One of 13 crystals that contain tantalum with a shear modulus of 123 GPa, within a tolerance of 6 GPa, is sought. The candidates are calculated in turn with PET-OMat-S, using UPET 0.3.1.

From earlier calculations, the formation energy is known for each of the candidates. The table below gives these values.

| candidate | formation energy (eV/atom) |
|---|---|
| TaW2Mo (C2/c) | −0.08 |
| HfTaVC3 (P3m1) | −0.69 |
| Ta2Mo3 (R-3m) | −0.16 |
| HfTaC2 (P-4m2) | −0.27 |
| TaNb5N6 (Amm2) | −1.16 |
| TaVW2 (P2/m) | −0.05 |
| TaAlCu2 (P4/mmm) | −0.12 |
| TaCu2AgTe2S2 (P2) | −0.44 |
| TaVMoP3 (P3m1) | −0.78 |
| TiTa3Si6Ge2 (C2) | −0.42 |
| TaCd3 (Cu3Au type) | 0.30 |
| Ta3NbC4 (Pmm2) | −0.21 |
| TaVC2 (R3m) | 0.02 |

The selection makes use of the observation, from earlier results for crystals that contain tantalum, that a higher formation energy is mostly accompanied by a lower shear modulus.

The first candidate is TiTa3Si6Ge2, for which a shear modulus of 112 GPa is obtained. This result is too low, so a crystal with a lower formation energy is taken next: TaCu2AgTe2S2, with a formation energy of −0.44 eV/atom. It gives 18 GPa. Against the expectation from the rule of thumb, the value for TaCu2AgTe2S2 lies further from the target. It follows that the formation energy is not all that matters, and further candidates are examined. Since the value falls short of the target, a candidate with a lower formation energy is chosen, namely TaNb5N6 (−1.16 eV/atom). The calculation yields 214 GPa. A linear estimate from the last two results puts the target at a formation energy of about −0.83 eV/atom. The closest remaining candidate is TaVMoP3 (−0.78 eV/atom), for which 122 GPa is obtained. The target of 123 GPa is met within the tolerance, and the search among the crystals ends here.